# Share of S replaced by P and the lattice parameter b of TaAgS3 (Cmcm)

Sought here is the share of S replaced by P at which TaAgS3 (Cmcm) attains a lattice parameter b of 14.341 Å, within 0.010 Å, as calculated with PBE in GPAW. Calculations can only be run at 0, 5.56, 8.33 and 16.67 %.

A first run at 16.67 % results in 14.584 Å.

Because the opening run already used the outermost setting and came out too high, the search could move in one direction only. The next run used 8.33 %, with the result 14.400 Å.

Drawing a straight line through the last two results puts the target near 5.7 %, so the next run is at 5.56 %. It gives 14.346 Å.

Since the result falls within the tolerance of the target, the search ends.